Among 11 crystals of space group Pm-3m, which one comes to a density of 9.5 g/cm³, within 0.6 g/cm³? To find out, LDA calculations are run in the unnamed plane-wave code, one crystal at a time.

Each candidate's mean atomic mass is known beforehand:

```
candidate  mean atomic mass (u)
S                            32
Mg                           24
Hg                          201
As                           75
Ca                           40
Ag                          108
Mn                           55
Be                            9
F                            19
W                           184
Re                          186
```

For crystals of space group Pm-3m, earlier results suggest that mean atomic mass and density rise together: a higher mean atomic mass usually means a higher density. This is how the candidates are chosen.

The search begins with W, whose density is 17.5 g/cm³. Above the target. Next is As, with a mean atomic mass of 75 u, which is lower. The calculation gives 6.5 g/cm³. A linear estimate through the last two points gives a mean atomic mass of about 105 u. The remaining crystal closest to that is Ag, at 108 u. It comes out at 9.7 g/cm³. This crystal is the one that was looked for, so the search stops here.